This search looks for the strain along [0001] under uniaxial stress that gives Gd2SeO2 (P-3m1) a mean nearest-neighbour distance of 2.435 Å, within 0.003 Å. All runs use PBE in VASP 6.6.1. Only a fixed set of settings is available for runs, namely -3.6, -2.4, -1.2 and 0 %.

We start at 0 % and get 2.461 Å. Given that stretching a crystal usually moves its atoms apart, and with the last value too high, the search moves on to -2.4 %. That run gives 2.425 Å.

A straight line through the last two runs reaches the target at about -1.7 %. The nearest available setting is -1.2 %, which gives 2.442 Å. Between the neighbouring settings -2.4 % and -1.2 %, the result passes 2.435 Å, but neither run is close enough to count. The best we have is -1.2 %, with 2.442 Å. If the result changed linearly between the two, the target would be reached at about -1.7 %.